# MgO (rock salt) and its band gap: a scan of pressure

The aim is to find the pressure at which the band gap of MgO (rock salt) reaches 7.163 eV, to within 0.020 eV. This is determined from calculations with G0W0@PBE in VASP. All structures used here had previously been relaxed with PBEsol. The settings open to calculation are limited to 0, 1.5, 3 and 4.5 GPa.

At 3 GPa, the first calculation gives 7.384 eV. This is too high, and a single run does not show which way to move, so a second run is made at 1.5 GPa. It gives 7.274 eV.

A straight line through the last two runs reaches the target at about 0.0 GPa. The nearest available setting is 0 GPa, which gives 7.156 eV. This lies within the tolerance, so the search ends here.